**Crystals that contain antimony: a search by density of states near the Fermi level**

Here we have 12 crystals that contain antimony, and we look for one with a density of states near the Fermi level of 0.21 states/eV per atom, within 0.01 states/eV per atom. The density of states near the Fermi level is calculated for one candidate at a time with r2SCAN in the unnamed code. Before these calculations, the crystal structures had been relaxed with a different method, rVV10.

We already have the mean atomic mass for all candidates, as listed here:

```
candidate   structure  mean atomic mass (u)
AlBSbN           P3m1                  43.4
GaB3Sb2N2        Pmm2                  46.7
Ga3InSbN3        P3m1                  61.0
AlBSb2           C2/m                  70.3
GeSb2S4          R-3m                  63.5
GaB2SbN2           Cm                  40.2
AlGaSbN          P3m1                  58.1
InGe2SbTe5       P3m1                 113.3
AlInSbN            Cm                  69.4
Mn2SbPSe6          R3                  73.6
CdPtSb3          I4mm                 134.6
GaGe2SbTe5       P3m1                 108.3
```

Here is a helpful pattern from earlier results: among crystals that contain antimony, the mean atomic mass and the density of states near the Fermi level mostly rise together. So we let the mean atomic mass guide our choice.

We start with AlGaSbN. Its density of states near the Fermi level comes out as 0.27 states/eV per atom.

To bring the value down, we go to a crystal with a lower mean atomic mass: GaB2SbN2, at 40.2 u. This gives 0.21 states/eV per atom.

That is the crystal we wanted. The search ends here.